# Finding the biaxial strain in the (10-10) plane at which AlIn3O6 (R3) reaches a target band gap

Target: a band gap of 1.40 eV for AlIn3O6 (R3), with a tolerance of 0.02 eV. We vary the biaxial strain in the (10-10) plane and calculate each case with PBE in SIESTA 5.4.2. The available runs are at -2.4, -1.2, 0, +1.2 and +2.4 % only.

We start at 0 % and get 1.51 eV.

Too high, and with a single point the direction is unclear. A second run at +2.4 % gives 1.28 eV.

Fit a straight line to the last two results and the target lands at roughly +1.1 %. At +1.2 %, the nearest setting, we get 1.40 eV.

That is inside the tolerance. No further runs are needed.

Here are all of those runs together, in the order we ran them.

| strain (%) | band gap (eV) |
|---|---|
| 0 | 1.51 |
| 2.4 | 1.28 |
| 1.2 | 1.40 |